Finding a crystal of chosen transverse speed of sound among crystals of two elements

Target: a transverse speed of sound of 2.591 km/s, within 0.070 km/s, among 11 crystals of two elements. Each candidate is calculated in turn using MACE-MPA-0 in MACE.

For each candidate, the mean nearest-neighbour distance from earlier calculations is as follows.

```
candidate             mean nearest-neighbour distance (Å)
Al2Ir (P-62m)                                       2.584
FeMo (CsCl type)                                    2.593
Sc4O (Pm-3m)                                        2.472
YSn3 (Cu3Au type)                                   3.340
Fe3W (Fm-3m)                                        2.527
Al2Cu (antifluorite)                                2.506
CuIr (WC type)                                      2.650
LuS (rock salt)                                     2.702
VZn3 (Cu3Au type)                                   2.708
NbP (I4_1md)                                        2.519
CuPt (P4/mmm)                                       2.663
```

Earlier results suggest that, within crystals of two elements, the transverse speed of sound is mostly lower where the mean nearest-neighbour distance is larger. This informs the next choice. Starting with CuPt, the calculated transverse speed of sound is 2.010 km/s. The last result is too low, so a crystal with a smaller mean nearest-neighbour distance comes next: Sc4O, at 2.472 Å. It gives 3.628 km/s. By a linear estimate, the target corresponds to a mean nearest-neighbour distance of about 2.594 Å. Of the remaining candidates, FeMo is closest at 2.593 Å. Its result is 1.937 km/s. A linear estimate from the last two results places the target near a mean nearest-neighbour distance of 2.546 Å. The closest remaining candidate is Fe3W, at 2.527 Å, which gives 2.561 km/s. The search ends with this crystal, which meets the target after four runs.